H4C5 (P2_1/c): setting the band gap by pressure

We look for the pressure that brings the band gap of H4C5 (P2_1/c) to 2.888 eV (tolerance 0.008 eV), calculating with LDA in GPAW 26.7.0. Structure relaxation was done earlier, with HSE06+D3. Runs are only possible at the settings 0, 0.5, 1 and 1.5 GPa.

The first run, at 0 GPa, gives 3.042 eV. 1 GPa is tried next and gives 2.930 eV. It was the only direction left, because the first run used an extreme setting and its value was too high. From a linear estimate the target lies at about 1.38 GPa. Running at the nearest setting, 1.5 GPa, yields 2.884 eV. That is close enough to the target of 2.888 eV, and no further runs are needed.